This search uses r2SCAN in the unnamed code to calculate the mean nearest-neighbour distance of 11 crystals of three elements, one at a time, until one comes to 3.07 Å within 0.03 Å.

For every candidate, the mean atomic mass is known in advance, as the table shows.

```
candidate	structure	mean atomic mass (u)
Al2Ga3Sb5	Imm2	87.2
LaInPb	I4_1md	153.6
TiMoN	C2	52.6
TlAuTe2	I-4m2	164.1
SnCO4	C2/m	32.5
SiGeSn	P3m1	73.1
VW2Si6	Fmmm	65.2
SrHfO3	P6_3/mmc	62.8
SiPbP2	I-42d	74.3
Ca3MgO	Pm-3m	32.1
Ta2Al5Rh	P4/mmm	75.0
```

Earlier results for crystals of three elements show that those with a higher mean atomic mass mostly have a larger mean nearest-neighbour distance, which helps guide the choice.

1. We start with Ta2Al5Rh. Its mean nearest-neighbour distance comes out at 2.72 Å.
2. Below target. Next is Al2Ga3Sb5, chosen for its higher mean atomic mass (87.2 u), and it gives 2.66 Å.
3. The result for Al2Ga3Sb5 moved away from the target, against the rule of thumb, so mean atomic mass is not all that counts. The search goes on. Since the value falls short, we turn to LaInPb, with a higher mean atomic mass of 153.6 u. The result is 3.06 Å.

That matches 3.07 Å closely enough, so this crystal is the one.